Goal: among 12 crystals that contain selenium, find one with a band gap of 2.132 eV (tolerance 0.080 eV). Each candidate is calculated separately in SIESTA at the PBEsol+D3 level. Already available for all candidates is the mean atomic mass:

```
candidate             mean atomic mass (u)
Bi2Te2Se (R-3m)                        150
Cd4SeS3 (P-43m)                         78
MgGaInSe4 (R3m)                         75
In2HgSe4 (I-4)                         107
Ga4Se3S (R3m)                           68
In4Se3S (P2_1)                          91
Li2Se (antifluorite)                    31
Ga4Te2SeS (P3m1)                        81
GaAg2BTe3Se (P1)                        95
GaTlSe2 (I4/mcm)                       108
Zn3SeS2 (I-4m2)                         57
MgCd3Se2S2 (P3m1)                       73
```

Earlier results for crystals that contain selenium show that those with a higher mean atomic mass mostly have a smaller band gap. This guides the choice. First candidate: MgGaInSe4, with a band gap of 0.147 eV. To bring the value up, Li2Se is chosen (mean atomic mass 31 u, lower). Result: 3.017 eV. Drawing a straight line through the two latest points gives a mean atomic mass of roughly 45 u. Zn3SeS2, with 57 u, is nearest and yields 2.082 eV. Close enough to 2.132 eV, so this crystal is the answer. Stopped after three runs.